### Search among crystals of three elements for a target c-axis thermal expansion coefficient at 300 K

Task: find which of 10 crystals of three elements had a c-axis thermal expansion coefficient at 300 K of 3.20 ×10⁻⁶/K, within 0.60 ×10⁻⁶/K. The c-axis thermal expansion coefficient at 300 K was calculated with PBEsol in VASP 6.6.1, one candidate at a time.

Known from previous calculations, the bulk modulus of the candidates was as follows.

\begin{tabular}{lr}
\hline
candidate & bulk modulus (GPa) \\
\hline
NaSnAs (P6\_3mc) & 29 \\
CaMg2As2 (P-3m1) & 53 \\
KYO2 (R-3m) & 88 \\
AlAgO2 (R-3m) & 171 \\
Ga3SbP2 (P3m1) & 69 \\
BaHgO2 (R-3m) & 52 \\
La2SO2 (P-3m1) & 108 \\
CdHgO2 (R-3m) & 90 \\
Bi2SO2 (P-3m1) & 107 \\
KInTe2 (I4/mcm) & 19 \\
\hline
\end{tabular}

Earlier results for crystals of three elements showed that those with a higher bulk modulus mostly had a smaller c-axis thermal expansion coefficient at 300 K. This guided the choice of candidates.

A first calculation on La2SO2 gave a c-axis thermal expansion coefficient at 300 K of 10.01 ×10⁻⁶/K. Since the value was too high, the next candidate needed a higher bulk modulus. AlAgO2, at 171 GPa, was run and gave 3.55 ×10⁻⁶/K. The value fell within the tolerance, so the search ended with this crystal.